**Biaxial strain in the (110) plane as a means of setting the minimum direct gap of BaS (rock salt)**

This page records a search for the biaxial strain in the (110) plane that brings the minimum direct gap of BaS (rock salt) to 2.083 eV (tolerance 0.007 eV), using PBEsol as implemented in VASP. Results can be obtained at -2.4, -1.6, -0.8 and 0 %, but not at intermediate or further settings.

The first run, at 0 %, gives 2.128 eV.

The value from the first run, taken at an end of the range, was too high. Since the search cannot go further in that direction, it proceeds to -0.8 %, where the value is 2.084 eV.

This agrees with the target of 2.083 eV within the tolerance, and the search ends after two runs.